**Pressure at which HfSe2 (CdI2 type) attains the wanted change in volume per atom**

For HfSe2 (CdI2 type), the pressure giving a change in volume per atom of -5.94 % within 0.40 % is located with r2SCAN+rVV10 calculations in the unnamed plane-wave code. The settings available for runs are limited to 1, 2, 3 and 4 GPa.

The calculation at 4 GPa yields -8.69 %.
With the end of the range already tried and found too low, the remaining settings all lay on one side. Of these, 3 GPa was chosen next. It gave -7.07 %.
Linear estimation from the last two runs gives about 2.3 GPa. The run is made at 2 GPa, the closest available, with the result -5.21 %.
The target of -5.94 % is bracketed by the adjacent settings 2 GPa and 3 GPa, neither of which is close enough. The best available result is therefore -5.21 %, from 2 GPa. A straight line between the two results reaches -5.94 % at approximately 2.4 GPa.

The runs are summarised in the following table, in order of execution.

```
pressure (GPa)  change in volume (%)
4                              -8.69
3                              -7.07
2                              -5.21
```